The aim is to find the biaxial strain in the (001) plane that brings the volume per atom of TaVH (Cm) to 11.304 Å³, within 0.010 Å³. This is done by a sequence of calculations with optB88-vdW in VASP. The settings open to calculation are restricted to -3, -2, -1 and 0 %.

A first calculation is made at -3 %, giving 11.132 Å³. The value obtained so far is too low. Since stretching a crystal usually gives it more volume, the next run is made at -2 %, which gives 11.225 Å³. From a straight line through the two most recent results, the target is expected at about -1.2 %. At -1 %, the closest setting available, 11.306 Å³ is obtained. This value lies within the tolerance of the target, so the search is concluded after three runs.

All runs described in the preceding paragraphs are collected in the following table, in the order in which they were performed.

```
strain (%)  volume per atom (Å³)
-3                        11.132
-2                        11.225
-1                        11.306
```